Goal: the share of Cl replaced by I that brings the lattice parameter a of Ca6As2Br3Cl3 (P-4m2) to 5.80 Å, within 0.01 Å. Each run is a calculation with PBEsol in Quantum ESPRESSO. For reference, the settings that can be run are 0, 33.3, 66.7 and 100 %. Values in between cannot be computed directly.

I start at 33.3 %, which gives 5.83 Å. Too high so far. Since a single run gives no direction, a second one follows at 100 %, with 6.01 Å.

The value moved away from the target, so I try 0 % in the opposite direction and get 5.78 Å. Result: no suitable setting. 0 % and 33.3 % are adjacent, and the target of 5.80 Å falls between their values, though neither is within the tolerance. Of the two, 0 % is closer, giving 5.78 Å. Linear interpolation suggests the target would be met at about 13 %.